This search goes through 10 crystals that contain bromine, calculating one band gap at a time with GFN1-xTB in tblite, until one comes within 0.06 eV of 0.32 eV.

The table below collects the volume per atom of the candidates, taken from earlier calculations.

| candidate | volume per atom (Å³) |
|---|---|
| Cu6BrCl5 (P31m) | 21.44 |
| Cu4BrCl3 (P4/mmm) | 16.60 |
| Ag2BrCl (R-3m) | 23.38 |
| Ag2IBr (P4mm) | 29.34 |
| Ag3BrCl2 (Immm) | 22.85 |
| Cu3I2Br (Cc) | 27.99 |
| Ag2BrCl (Imma) | 23.46 |
| NaAg4Br5 (C2/m) | 24.70 |
| Ag2BrCl (P3m1) | 29.63 |
| CuBr (P6_3/mmc) | 22.55 |

We can narrow the search with a trend seen in earlier results for crystals that contain bromine: those with a larger volume per atom mostly also have a larger band gap.

The first candidate is Ag2IBr, with a band gap of 2.44 eV. Too high. The next choice is Cu6BrCl5, with a smaller volume per atom of 21.44 Å³, and it yields 1.85 eV. That is too high. Moving to a smaller volume per atom, we take Cu4BrCl3, whose volume per atom is 16.60 Å³. Its result is 0.31 eV. Cu4BrCl3 meets the target with 0.31 eV, after three runs.